My goal was a lattice parameter a of 2.6305 Å for Co2PF (R-3m), within 0.0020 Å, by adjusting the pressure. I did the calculations in UPET at the PET-OMAD-S level. Runs are possible only at 0, 2, 4 and 6 GPa.

My first run, at 0 GPa, gave 2.6638 Å. The value so far was too high. Since pressure usually shortens the lattice parameters, I knew which side to go to, and the next run at 2 GPa gave 2.6521 Å. The last two runs, joined by a straight line, point to about 5.7 GPa. I went with 6 GPa, the closest I could do, which gave 2.6312 Å. This is close enough to 2.6305 Å, and the search ended with that run.